## Searching among crystals of space group C2 for a prescribed band gap

This section follows a search among 10 crystals of space group C2 for a band gap of 0.818 eV, within 0.100 eV, in which the candidates are calculated one at a time with PBE in SIESTA.

Previous calculations have already established the formation energy of the candidates, and these values are listed here.

```json
[
  {"candidate": "LaTa2AlS8", "formation energy (eV/atom)": -1.111},
  {"candidate": "Si2SnS6", "formation energy (eV/atom)": -0.538},
  {"candidate": "Si3C", "formation energy (eV/atom)": 0.401},
  {"candidate": "YSc2Al2InN6", "formation energy (eV/atom)": -1.353},
  {"candidate": "Cu4SiCS6", "formation energy (eV/atom)": -0.140},
  {"candidate": "HfZnSi2O7", "formation energy (eV/atom)": -2.679},
  {"candidate": "TiNbSi2Ge2", "formation energy (eV/atom)": -0.431},
  {"candidate": "Li2AlInW4O16", "formation energy (eV/atom)": -2.230},
  {"candidate": "Ta2NbSi3Ge3", "formation energy (eV/atom)": -0.336},
  {"candidate": "Sc4SeS2O3", "formation energy (eV/atom)": -2.598}
]
```

Earlier results for crystals of space group C2 show that those with a higher formation energy mostly have a smaller band gap. This guides the choice among the candidates. The first candidate is HfZnSi2O7, whose band gap comes out as 4.088 eV. As the last result is too high, we move to Cu4SiCS6, whose formation energy is higher at −0.140 eV/atom, and obtain 0.785 eV. The value lies within the tolerance, so this is the crystal the search was meant to find.